This entry determines the thickness of a film with (10-10) faces at which CdS (wurtzite) attains a mean nearest-neighbour distance of 2.486 Å, within a tolerance of 0.002 Å. The calculations use PBE and were run in VASP. The available settings are restricted to 7.3, 10.9, 14.5 and 18.2 Å, and no intermediate values can be computed.

At 14.5 Å, the starting point, the result is 2.523 Å. The result lies above the target. To establish which way to move, a second run is made at 18.2 Å, yielding 2.532 Å.

The last step went in the wrong direction, so the next run is made on the other side, at 10.9 Å. It gives 2.509 Å. The last step went in the right direction but not far enough. The next run, at 7.3 Å, gives 2.487 Å. The result is thus close enough to the target, and the search is complete after four runs.